At which pressure does the change in volume per atom of Cr (bcc) reach -2.357 %, within 0.100 %? Calculations with PET-OMAD-S in UPET 0.3.1 answer this. The available settings are 2, 4, 6 and 8 GPa, and no other values can be run.

The search begins with a run at 4 GPa, which gives -1.561 %.

The first result exceeds the target. A second point is needed to see the direction, so we calculate at 6 GPa and get -2.293 %. That result is close enough to -2.357 %, and the search stops after two runs.